Our goal is a volume per atom of 29.641 Å³ for Cd5Te3Se2 (I-4m2), within 0.100 Å³, and the setting we can change is the pressure. We find it by running PBEsol calculations in SIESTA. We cannot choose any setting we like here. The only ones we can run are 0, 1, 2, 3 and 4 GPa.

The first run, at 3 GPa, gives 30.166 Å³. At this point the result is too high. Here a basic fact helps us: pressure lowers the volume per atom. Following it, we choose 4 GPa for the next run and obtain 29.702 Å³. That result lies within the tolerance, and we can stop here. The search took two runs.